### Searching over the pressure to reach a target lattice parameter a for AlB2N3 (R32)

Our goal was a lattice parameter a of 4.7086 Å, within 0.0008 Å, for AlB2N3 (R32). The question was which pressure gave this, and we found out by calculation with rVV10 in the unnamed plane-wave code. We could only run calculations at 0, 0.5, 1 and 2 GPa, so we limited the search to these settings.

As a starting point we chose 2 GPa. The result was 4.7014 Å.

We were too low at this stage. Since pressure usually shortens the lattice parameters, we moved to 1 GPa, on the side that should correct this. That run gave 4.7086 Å. This met the target of 4.7086 Å within the tolerance, so we stopped.